Which strain along [010] under uniaxial stress brings the mean nearest-neighbour distance of ScNbPb2O6 (Pmm2) to 2.029 Å, within 0.001 Å? r2SCAN calculations in GPAW 26.7.0 give the answer. Settings are limited to -1.6, -0.8, 0, +0.8 and +1.6 %.

Starting at 0 % gives 2.026 Å. Stretching a crystal usually moves its atoms apart. With the current value too low, the next setting is +0.8 %, which yields 2.029 Å. This is within tolerance of the target, so the search ends.